The aim here is to find at which thickness of a film with (11-20) faces the electron affinity of Al2CO (P-6m2) comes to 2.58 eV, within 0.03 eV. I answer this with HSE06@PBE calculations in GPAW 26.7.0. I took the crystal structures from earlier relaxations performed with r2SCAN. Calculations can be carried out only at the following settings: 3.5, 5.2, 6.9 and 8.6 Å.

I started the search at 3.5 Å, which gave 2.99 eV. Starting from an extreme setting gave a value that was too high. With every remaining setting on one side, 6.9 Å was tried next, and the result was 2.56 eV. The value at 6.9 Å, 2.56 eV, satisfies the target. This required two runs altogether.